# The effective hole mass of crystals that contain arsenic and the selection of a candidate

Which of 12 crystals that contain arsenic has an effective hole mass of 0.373 mₑ, within 0.010 mₑ, is settled here by calculating the candidates one after another with PBE+D4 in CP2K. Before these calculations, all structures were relaxed with PBE. From earlier calculations, the minimum direct gap is available for every candidate. These values appear in the table that follows.

```
candidate         minimum direct gap (eV)
Ga3As2P (Imm2)                       0.53
Al2GaAs2P (Imm2)                     1.51
Al3AsP2 (P3m1)                       1.79
Al4SbAs2P (Pmm2)                     0.83
Al4Ga4As3P5 (Cm)                     1.31
Al6SbAsP4 (Cm)                       0.80
Al3As2P (Imm2)                       1.64
Al5Sb2As3 (Imm2)                     0.84
Ga2InAsP2 (Imm2)                     0.44
GaAlAs2 (P3m1)                       0.72
AlGa5As6 (R3)                        0.36
Al5GaAs6 (Pmm2)                      1.41
```

For crystals that contain arsenic, earlier results indicate that a larger minimum direct gap usually comes with a larger effective hole mass. The search uses this as a guide. With Al5GaAs6 as the first candidate, the result is 0.199 mₑ. The result is too low, so the next candidate should have a larger minimum direct gap: Al3AsP2, at 1.79 eV, which gives 0.378 mₑ. Since the result is close enough to the target of 0.373 mₑ, this is the crystal sought, found after two runs.